Among 12 crystals that contain niobium, the task is to identify a crystal whose maximum zone-centre phonon frequency without LO shift equals 347.81 cm⁻¹ within 20.00 cm⁻¹. Each candidate in turn is calculated with MACE-MPA-0 in MACE.

The following table collects the mean nearest-neighbour distance of every candidate, taken from earlier calculations.

| candidate | structure | mean nearest-neighbour distance (Å) |
|---|---|---|
| Ta3NbS10 | P4mm | 2.3331 |
| HfTaNb2C4 | P4/mmm | 2.2641 |
| Sr2LaNbO6 | P4/mmm | 2.2789 |
| ZrHfNb2O8 | Amm2 | 2.0615 |
| HfNbSnO6 | Imm2 | 2.1872 |
| NbV3C4 | P4/mmm | 2.0690 |
| HfNb3O8 | Pmmm | 2.0597 |
| ZrNbGe2S8 | Immm | 2.4065 |
| TaNbCu2O6 | R-3 | 2.0153 |
| NbAlMo2 | Heusler | 2.7638 |
| ZrNb2GeO8 | I-42m | 1.9484 |
| HfNb3WC5 | R3m | 2.2376 |

Earlier results suggest a useful rule for crystals that contain niobium: where the mean nearest-neighbour distance is larger, the maximum zone-centre phonon frequency without LO shift is mostly lower. The search followed this rule in choosing candidates.

The first calculation is made for Ta3NbS10 and gives 490.34 cm⁻¹. With the result too high, ZrNbGe2S8 is chosen next for its larger mean nearest-neighbour distance of 2.4065 Å. It gives 340.81 cm⁻¹. Since this lies within the tolerance, the crystal in question is the one sought, and the search stops after two runs.